## Locating the biaxial strain in the (001) plane at which Sc3InN (Pm-3m) reaches a set strain normal to the plane

For Sc3InN (Pm-3m), we look for the biaxial strain in the (001) plane at which the strain normal to the plane equals 0.487 % to within 0.050 %. Each run uses PBE in VASP 6.6.1. The available runs cover -1, -0.5, +0.5 and +1 % and no other settings.

The first run, at +1 %, gives −0.493 %. The current result is too low, and a crystal that is stretched in a plane usually gets thinner across it. The search accordingly continues with −0.5 % and obtains 0.253 %. From the last two runs, a linear estimate gives −0.97 %. At −1 %, the closest available setting, the result is 0.510 %. This is within the tolerance, so the search stops here.